Share of As replaced by Sb needed for a given density in MgGeAs2 (I-42d)

Which share of As replaced by Sb gives MgGeAs2 (I-42d) a density of 4.47 g/cm³, within 0.01 g/cm³? Runs with r2SCAN in VASP settle it. The available settings are 0, 25, 50, 75 and 100 %, and no others can be run.

A run at 0 % yields 4.16 g/cm³. Starting at the extreme setting left a value that is too low. Every remaining setting lies on one side. The next run uses 50 % and gives 4.38 g/cm³. A straight line through the two latest runs points to about 70 %. The run at 75 %, closest to it, gives 4.45 g/cm³. The step helped but not enough. Going further, to 100 %, gives 4.50 g/cm³. Between 75 % and 100 % the result crosses 4.47 g/cm³, yet neither setting lands within the tolerance. No setting in between is available. The nearest result is 4.45 g/cm³, from 75 %. Interpolating linearly gives about 85 %.